The task is to pick, from 12 crystals of space group P-4m2, a crystal whose minimum optical phonon frequency is 136.8 cm⁻¹, give or take 5.0 cm⁻¹. Each candidate is calculated in turn with MACE-MPA-0, using MACE 0.3.16. For each candidate, the bulk modulus is already known from earlier calculations. The table that follows lists them.

| candidate | bulk modulus (GPa) |
|---|---|
| Si3Ge | 80 |
| MnFeCo2Ni4 | 185 |
| In4SbAsP2 | 55 |
| Al2SbP | 72 |
| Pt2IN | 71 |
| TaSiC2 | 154 |
| CuHgTeS | 47 |
| FeCo2Ni4Pd | 195 |
| GaAu2Sn2Sb | 67 |
| Zn3CdTe2O2 | 68 |
| MnCo3Ni3Pt | 185 |
| Fe3Co3PtW | 192 |

When we choose among the candidates, a pattern from earlier results helps. In crystals of space group P-4m2, those with a higher bulk modulus mostly also have a higher minimum optical phonon frequency. The first candidate is MnFeCo2Ni4. Its minimum optical phonon frequency comes out as 148.6 cm⁻¹. The result is above the target. Moving to a lower bulk modulus leads to TaSiC2, whose bulk modulus is 154 GPa. The calculation gives 173.4 cm⁻¹. This is further from the target than before, which the rule of thumb did not predict for TaSiC2. Clearly, other things besides the bulk modulus play a part. We keep searching. Since the value exceeds the target, the next candidate should have a lower bulk modulus. The calculation for Al2SbP, whose bulk modulus is 72 GPa, gives 104.8 cm⁻¹. Too low. So the next pick has a higher bulk modulus. Si3Ge, with 80 GPa, gives 135.5 cm⁻¹. That is within the tolerance, which means we have found the crystal we wanted.